# Candidate search for a given maximum zone-centre phonon frequency without LO shift among crystals of space group R-3m that contain chlorine

Among 12 crystals of space group R-3m that contain chlorine, one with a maximum zone-centre phonon frequency without LO shift of 128 cm⁻¹ ± 10 cm⁻¹ is sought. Each candidate is calculated in turn, using LDA in VASP.

Previously calculated volumes per atom of the candidates are as follows.

\begin{tabular}{lr}
\hline
candidate & volume per atom (Å³) \\
\hline
NaICl2 & 27.282 \\
Na2ICl & 25.456 \\
LiICl2 & 28.752 \\
Cs2ICl & 44.555 \\
Sr2NCl & 21.598 \\
Li2ICl & 20.007 \\
Tl2ICl & 33.709 \\
Rb2ICl & 38.254 \\
Ba2PCl & 32.595 \\
Li5Br2Cl3 & 16.698 \\
Ba2NCl & 25.831 \\
CsICl2 & 31.404 \\
\hline
\end{tabular}

Among crystals of space group R-3m that contain chlorine, a larger volume per atom mostly goes with a lower maximum zone-centre phonon frequency without LO shift, according to earlier results. The search uses this.

Candidate 1, Sr2NCl: maximum zone-centre phonon frequency without LO shift 402 cm⁻¹.

Above target. Rb2ICl, whose volume per atom is larger at 38.254 Å³, gives 124 cm⁻¹.

This crystal matches the target of 128 cm⁻¹. The search ends after two runs.